The aim is to find the biaxial strain in the (0001) plane giving Ta3Nb3AlPt (R3) a density of 12.41 g/cm³, accurate to 0.01 g/cm³. Each run is an r2SCAN calculation in VASP. Any answer must be taken from the settings that can actually be run, which are 0, +0.75, +1.5 and +2.25 %.

Starting at +1.5 %, the result is 12.33 g/cm³. So far the result is too low, and we know that stretching a crystal usually lowers its density. That points to 0 % as the next setting. It gives 12.51 g/cm³.

A linear estimate from the last two runs gives about +0.83 %. The nearest setting we can use is +0.75 %, and it yields 12.42 g/cm³. This meets the target of 12.41 g/cm³ within the tolerance, so no further runs are needed.